The question is which of 14 films that contain tin has a band gap of 0.769 eV, within 0.080 eV. The band gap is calculated for one candidate at a time with r2SCAN in the unnamed plane-wave code.

Here is the mean nearest-neighbour distance for each candidate, taken from earlier calculations:

| candidate | crystal structure | film | mean nearest-neighbour distance (Å) |
|---|---|---|---|
| AuSnSb(001) | P2_13 | 13.3 Å | 2.69 |
| CaRu4Sn6(001) | I-42m | 4.9 Å | 2.77 |
| Ti2GeSnO8(001) | Immm | 9.8 Å | 1.89 |
| SnPbO3(110) | Cmcm | 9.3 Å | 2.09 |
| GeSn4Te4Se(11-20) | R3m | 6.5 Å | 2.77 |
| SnSeS(110) | Imma | 13.5 Å | 2.58 |
| SnGeSiC(11-20) | R3m | 3.8 Å | 2.00 |
| InCu6Sn(001) | – | 10 Å, In at the surface | 2.58 |
| BeSnAs2(110) | I-42d | 7.9 Å | 2.33 |
| IrSnSe(110) | P2_1/c | 8.6 Å | 2.48 |
| Cu2Sn2Sb(0001) | – | 13 Å, Sb at the surface | 2.66 |
| CaGaSn(10-10) | – | 8 Å, Sn at the surface | 2.87 |
| Sr2HfSnO6(100) | I4/m | 5.8 Å | 2.08 |
| Be5Sn5As4P6(110) | – | 10 Å, As at the surface | 2.25 |

Earlier results show that, for films that contain tin, those with a larger mean nearest-neighbour distance mostly have a smaller band gap. The choice of candidates follows this. I started with SnPbO3(110), whose band gap comes out as 2.102 eV. That is too high, so the next candidate should have a larger mean nearest-neighbour distance: IrSnSe(110), with 2.48 Å. It gives 0.000 eV. The linear estimate from the last two results is a mean nearest-neighbour distance of roughly 2.34 Å. BeSnAs2(110), with 2.33 Å, is the closest of those left, and its result is 0.716 eV. That is within tolerance, so this crystal is the answer to the search.